I searched for the biaxial strain in the (110) plane at which the calculated band gap of Ba2ZrHfO6 (P4/mmm) equals 3.239 eV within 0.005 eV. All runs used LDA in FLEUR MaX-R8.1. The crystal structures were relaxed beforehand with a different method, PBEsol. I could run the calculations only at the following settings: -2.4, -1.6, -0.8 and 0 %.

A first run at 0 % resulted in 3.256 eV. At the extreme setting used first, the result came out too high. This left settings on one side only, and the following run, at -1.6 %, gave 3.203 eV. A straight line through the last two runs reaches the target at about -0.51 %. The nearest available setting is -0.8 %, and it gave 3.237 eV. The result meets the target of 3.239 eV within the tolerance, which ended the search after three runs.